Finding a crystal with a chosen phonon-limited resistivity at 300 K among crystals of space group I4/mmm

The task is to pick from 8 crystals of space group I4/mmm the one whose phonon-limited resistivity at 300 K comes within 0.50 μΩ cm of 2.88 μΩ cm. Calculations with r2SCAN in the unnamed plane-wave code are run for one candidate at a time.

The Drude plasma energy of every candidate is already known from earlier calculations, and the values are collected in the following table.

```
candidate	Drude plasma energy (eV)
TaW2	6.589
BaRh2As2	4.101
VW2	6.936
AuPt3	5.963
NbW2	6.918
Hf2TaC3	5.711
Au3Pt	6.904
TiW2	6.112
```

For crystals of space group I4/mmm, earlier results indicate that Drude plasma energy and phonon-limited resistivity at 300 K mostly run against each other. A higher Drude plasma energy tends to mean a smaller value of phonon-limited resistivity at 300 K, and we let this steer the search. First we calculate TaW2 and obtain a phonon-limited resistivity at 300 K of 4.31 μΩ cm. The value lies above the target, so the next candidate should have a higher Drude plasma energy. We take Au3Pt, with 6.904 eV, and obtain 2.67 μΩ cm. We have therefore found the crystal we were looking for, after two runs in total.